Search over biaxial strain in the (100) plane for Ga2Cd3SnO8 (Cm). Goal: mean nearest-neighbour distance 2.0533 Å ± 0.0004 Å. Each run uses MACE-MPA-0 in MACE. The available settings are limited to -2, -1, 0, +1 and +2 %.

The first run, at -1 %, gives 2.0488 Å.

The result so far is too low, and stretching a crystal usually moves its atoms apart. This points to 0 %, which gives 2.0506 Å.

The step was in the right direction but too small. At +1 %, further along, the result is 2.0525 Å.

Right direction, too short a step. The next run, at +2 %, gives 2.0545 Å.

Result: no suitable setting. The target, 2.0533 Å, is bracketed by +1 % and +2 %, which are adjacent among the available settings. Neither is within tolerance. The nearest value, 2.0525 Å, comes from +1 %. Interpolating linearly gives about +1.4 %.